# Pressure as a control parameter for the volume per atom of Ga2NCl (P-6m2)

Calculations at the rev-vdW-DF2 level with VASP were used to find the pressure for which the volume per atom of Ga2NCl (P-6m2) equals 17.2 Å³ to within 0.2 Å³. The search is limited to the values 0, 2, 4 and 8 GPa, at which calculations can be performed.

At 8 GPa, a value of 16.7 Å³ was obtained. The value obtained so far was too low. Since pressure lowers the volume per atom, the search moved to 4 GPa, which gave 17.9 Å³. The target of 17.2 Å³ falls between the results obtained with 4 GPa and 8 GPa, which are neighbouring settings, yet neither result lies within the tolerance. The nearer value, 16.7 Å³, corresponds to 8 GPa. An estimate of approximately 6.3 GPa is obtained by linear interpolation.